For Ga2In2Sb3As (Pm), the biaxial strain in the (100) plane was sought at which the mean nearest-neighbour distance equalled 2.5450 Å to within 0.0020 Å. All runs used LDA in CP2K. Runs were possible only at -3, -2, -1 and 0 %.

The search started at -1 %, which gave 2.5693 Å. Because stretching a crystal usually moves its atoms apart, and because the value so far was too high, the search continued with -2 %. This run gave 2.5575 Å. A straight line through the last two runs reached the target at about -3.1 %. The nearest available setting was -3 %, which gave 2.5448 Å. The result met the target of 2.5450 Å within the tolerance, so no further runs were made.